Which of 9 crystals that contain mercury has a volume per atom of 15.19 Å³, to within 0.80 Å³? Calculations with r2SCAN+rVV10 in the unnamed code, one candidate at a time, answer this.

We already have the mean atomic mass for all the candidates. It is given in the table below.

```
candidate             mean atomic mass (u)
Zn5HgTe3Se3 (P3m1)                   95.60
Ba4CdHgSn2 (R-3m)                   137.47
HgTe (zinc blende)                  164.09
Hg2TeSe (R3m)                       151.94
Cd3Hg2Te5 (R3m)                     137.64
ZnCd2Hg3Te3S3 (Cm)                  114.25
Mg2ZnHgO4 (Amm2)                     47.32
Hg4Te2SeS (P4/mmm)                  146.07
Mg2CdHg2Te5 (C222_1)                120.02
```

Previous results for crystals that contain mercury point to a trend: a higher mean atomic mass mostly comes with a larger volume per atom. The search follows this trend. The first candidate is Cd3Hg2Te5, and its volume per atom comes out as 34.66 Å³. Since the value is too high, a crystal with a lower mean atomic mass comes next. That is Mg2ZnHgO4, at 47.32 u, and it yields 13.57 Å³. Too low, then, so we look for a higher mean atomic mass and pick Zn5HgTe3Se3 (95.60 u). The result is 26.21 Å³. Across three runs, nothing turned up. The results and the search rule together point to a mean atomic mass somewhere between 47.32 u and 95.60 u, and no remaining candidate has a value there. Of those calculated, Mg2ZnHgO4 came closest, with 13.57 Å³.